**Search for a wanted electron affinity among films with (111) faces**

Among 9 films with (111) faces, the task is to find one with an electron affinity of 3.697 eV, within 0.070 eV. The electron affinity is calculated with PBE in CP2K 2026.2, one candidate at a time. Before these calculations, the structures were relaxed with PBEsol. Previous calculations provide the band gap for all candidates, summarised here.

| candidate | crystal structure | film | band gap (eV) |
|---|---|---|---|
| Si4F(111) | – | 13 Å, H-capped, F at the surface | 0.922 |
| Cs2ZrI6(111) | Fm-3m | 20.0 Å | 1.744 |
| Si(111) | diamond | 9.4 Å, H-capped | 1.231 |
| Mg2OsH6(111) | Fm-3m | 15.3 Å | 3.314 |
| Cu2O(111) | Pn-3m | 12.2 Å | 0.473 |
| Si4H(111) | – | 13 Å, H-capped, H at the surface | 1.079 |
| Si4Br(111) | – | 13 Å, H-capped, Br at the surface | 0.906 |
| LaB6(111) | Pm-3m | 4.8 Å | 0.162 |
| Mg2Si(111) | antifluorite | 14.6 Å | 0.735 |

In earlier results for films with (111) faces, the band gap and the electron affinity mostly move in opposite directions, so that a larger band gap tends to mean a smaller electron affinity. The candidates are picked with this in mind. We start with Mg2OsH6(111), which gives 1.967 eV. The result is below the target. We therefore move to a crystal with a smaller band gap, namely Cs2ZrI6(111) (1.744 eV), which gives 3.652 eV. This is the crystal the search was looking for.